# Finding a target band gap among crystals that contain cadmium

Among 12 crystals that contain cadmium, we look for one that reaches a band gap of 1.58 eV, within 0.04 eV, calculating each candidate with optB88-vdW in VASP. r2SCAN provides the relaxed crystal structures that these calculations start from. Each candidate comes with a known mean atomic mass, as listed below:

```
candidate,structure,mean atomic mass (u)
Cd3Hg2Te5,R3m,138
Cd2AgCCl,Imma,76
HgCdTe2,Pmc2_1,142
MgZnCd2S4,Cm,55
MgZnCd2Se4,Cm,79
CdGeAs2,I-42d,84
LaCdIr,P-62m,148
CdAu2SiTe4,I-42m,131
SrCaCd4As4,C2/m,88
Cd3Se2S,Cc,88
Mg2Cd2TeS3,R3m,62
MgZnCd2Te4,Cm,103
```

Earlier results for crystals that contain cadmium show that those with a higher mean atomic mass mostly have a smaller band gap, and this guides the choice of the next candidate. The search starts with CdGeAs2, whose band gap comes out as 0.00 eV. Since the value is too low, we choose MgZnCd2S4, with a lower mean atomic mass of 55 u. The calculation gives 1.58 eV. This crystal is therefore the one the search looks for.